The question is which of 15 crystals that contain magnesium has a maximum zone-centre phonon frequency without LO shift of 659.0 cm⁻¹, within 20.0 cm⁻¹. The maximum zone-centre phonon frequency without LO shift was calculated for one candidate at a time, with SevenNet-0 in SevenNet.

The table below gives the bulk modulus of the candidates, taken from earlier calculations.

```
candidate,bulk modulus (GPa)
Mg3CdO4 (Cm),106.2
MgZnO2 (P3m1),123.7
MgCu2SiSe2S2 (Fmm2),64.6
MgAuSn (P6_3mc),55.2
Mg4HfGeO8 (P3m1),99.0
Mg5SnO6 (Cm),73.8
MgMn2F6 (P-3m1),95.7
Mg3Ni4Si3 (Pm),106.6
Mg2Zn3Se2S3 (R3m),59.1
Mg4CuS5 (I4/mmm),69.2
MgZrCdGeO6 (R3),164.7
MgSiO3 (Imm2),159.6
MgPdO2 (Pmna),120.4
Mg4Te2SeS (Pm),39.5
Mg4SiSnO8 (C2/m),142.6
```

Among crystals that contain magnesium, a higher bulk modulus has generally gone together with a higher maximum zone-centre phonon frequency without LO shift in earlier results. The selection here is guided accordingly.

The first candidate is MgAuSn, with a calculated maximum zone-centre phonon frequency without LO shift of 191.7 cm⁻¹.

The value is too low. Moving to a higher bulk modulus, the next candidate was Mg4SiSnO8, with 142.6 GPa, and it gave 669.4 cm⁻¹.

This is the crystal in question, and the search ends after two runs.